### A search of point defects in crystals that contain zirconium for a given defect formation energy

The task is to find, among 10 point defects in crystals that contain zirconium, one with a defect formation energy of 3.585 eV, within 0.200 eV. Candidates are calculated one by one with PBE in GPAW 26.7.0. Below are the candidates with their maximum shift of a host atom, taken from earlier calculations.

| candidate | crystal structure | defect | max. shift of a host atom (Å) |
|---|---|---|---|
| ZrHfSi2O8 | I-4 | Hf-on-Si antisite (site 2 of 2), cell of 24 atoms | 0.276 |
| Zr2TiN3 | P-3m1 | B interstitial, cell of 25 atoms | 0.477 |
| Zr2SiGeO8 | Cmm2 | O vacancy (site 2 of 4), cell of 23 atoms | 0.373 |
| ZrNb3C4 | R-3m | C interstitial, cell of 33 atoms | 0.359 |
| Zr6CN3 | R3 | N vacancy (site 2 of 3), cell of 29 atoms | 0.079 |
| ZrB2 | P6/mmm | B interstitial, cell of 25 atoms | 0.705 |
| ZrN | rock salt | N vacancy, cell of 31 atoms | 0.047 |
| ZrHfMo4 | F-43m | Zr-on-Hf antisite, cell of 24 atoms | 0.005 |
| ZrHfGe2O8 | I-4 | Cu interstitial, cell of 25 atoms | 0.302 |
| ZrTiSi4 | Amm2 | Ti-on-Zr antisite, cell of 30 atoms | 0.070 |

For point defects in crystals that contain zirconium, maximum shift of a host atom and defect formation energy mostly rise together in earlier results. A larger maximum shift of a host atom thus points to a higher defect formation energy. This rule is limited to point defects in crystals that contain zirconium.

The search begins with the B interstitial in Zr2TiN3. The result is 4.164 eV. Above target. We move to a smaller maximum shift of a host atom and calculate the O vacancy in Zr2SiGeO8, at 0.373 Å. This gives 3.503 eV. Its result lies within the tolerance of the target value, 3.585 eV. This crystal is the one sought.